### Setting the band gap of ZnSe (P6_3mc) by strain along [11-20] under uniaxial stress

Using the unnamed code at the HSE06 level, we searched for the strain along [11-20] under uniaxial stress giving ZnSe (P6_3mc) a band gap of 2.46 eV, within 0.01 eV. The geometries used here come from an earlier relaxation with PBEsol. The settings open to us are limited to -2.4, -1.6, -0.8 and 0 %.

Starting at -2.4 %, we obtain 2.43 eV.

The opening run used the end setting and fell short. Only one side of the range is left to try, so the next run uses -1.6 %, giving 2.46 eV. This is close enough to 2.46 eV, and the search ends after two runs.